For SiC (wurtzite), the ionisation energy depends on the thickness of a hydrogen-capped film with (10-10) faces. Runs with PBE in Quantum ESPRESSO are used to find where it equals 4.979 eV, within 0.006 eV. The structures used here come from an earlier relaxation with PBEsol. Calculations can be run only at the settings 5.3, 8, 10.7 and 13.3 Å.

Starting at 13.3 Å, we obtain 4.966 eV.

With the first run at the edge of the range and its value too low, one side of the range is closed. The next run is at 10.7 Å. Its value is 4.980 eV.

This value is close enough to the target of 4.979 eV. No further run is needed.